# Finding the strain along [001] under uniaxial stress that gives Ga2AsP (P-4m2) the wanted volume per atom

For Ga2AsP (P-4m2), we look for the strain along [001] under uniaxial stress at which the volume per atom comes to 21.553 Å³, allowing 0.008 Å³ either way. We use PBE+D3(BJ) in CP2K for each calculation. For this question, the runs are limited to -0.5, 0, +0.5 and +1 %. Other settings cannot be computed here.

At 0 %, the first calculation gives 21.578 Å³.

So far the value is too high. Here some physics helps: stretching a crystal usually gives it more volume. Following that, we try -0.5 % and get 21.537 Å³.

Neither -0.5 % nor 0 % gets within the tolerance, even though the target of 21.553 Å³ lies between their results and no setting lies between them. We take -0.5 % as the closest, with 21.537 Å³. For a rough idea, a straight line between the two results meets the target at about -0.30 %.